### Finding the thickness of a film with (10-10) faces that gives BP (wurtzite) the wanted minimum direct gap

This search concerns BP (wurtzite). We want the thickness of a film with (10-10) faces at which its minimum direct gap is 1.72 eV, within 0.02 eV. All runs use LDA in GPAW 26.7.0. We did not relax the structures with the same method. The relaxation was done before, with r2SCAN. You can run the calculation at 8.3, 11, 13.8 and 16.5 Å, but at no other setting.

First we calculate at 13.8 Å. This gives 1.40 eV. This is too low. One run does not show which way to go. So we make a second run at 11 Å. It gives 1.47 eV. The result moved toward the target but did not reach it. So we go on to 8.3 Å and get 1.71 eV. This lies within the tolerance. The search took three runs.